# On the band gap of crystals that contain magnesium and the choice of a crystal with a set value

Among 11 crystals that contain magnesium, a crystal with a band gap of 0.9 eV, within 0.2 eV, was sought by calculating the band gap of one candidate after another with r2SCAN in VASP. The crystal structures used in these calculations had previously been relaxed with PBE.

For all candidates, the mean atomic mass is known beforehand, as shown below.

```
candidate,mean atomic mass (u)
Mg3Zn3Se5S (Cm),58
MgTiN2 (Pnma),25
MgZnO2 (P4/mmm),30
MgZn (P6_3/mmc),45
MgZnO2 (P-6m2),30
MgAuP (P-62m),84
MgZn (R-3m),45
MgZnAl4O8 (F-43m),23
MgHfO3 (Cmce),50
MgVHg6 (P-6m2),160
MgNi2Sn (Heusler),65
```

The choice was guided by earlier results for crystals that contain magnesium, in which a higher mean atomic mass usually accompanied a smaller band gap. The first candidate is MgZnAl4O8, whose band gap comes out as 5.0 eV. The result lies above the target, and the search moves to a higher mean atomic mass. For MgAuP (84 u) the calculation yields 0.0 eV. Drawing a straight line through the last two points suggests a mean atomic mass of roughly 73 u, and MgNi2Sn, at 65 u, is the closest candidate left. Its value is 0.0 eV. The value being too low, the search turns to MgZn (P6_3/mmc), which has a lower mean atomic mass (45 u). Its calculated value is 0.0 eV. Too low a value calls for a lower mean atomic mass, so MgTiN2, with 25 u, follows and gives 0.9 eV. This crystal is therefore the one that was sought, and the search ended there.